## Finding the share of Zn replaced by Hg that gives ZnS (zinc blende) a chosen lattice parameter a

Here the task is to find the share of Zn replaced by Hg that brings the lattice parameter a of ZnS (zinc blende) to 5.4717 Å, with a tolerance of 0.0300 Å. The runs are done with PBEsol in GPAW 26.7.0. Runs are possible at 0, 25, 50, 75 and 100 %, and at no other settings.

My first calculation is at 50 %. It gives 5.6176 Å. That is too high, and a single run does not tell me which way to go, so I try 75 % next. This gives 5.7531 Å. If the value changed linearly, the target would be reached at about 23 %. The closest available setting is 25 %. It gives 5.4860 Å. With 5.4860 Å at 25 %, I have reached 5.4717 Å within the tolerance, after three runs in total.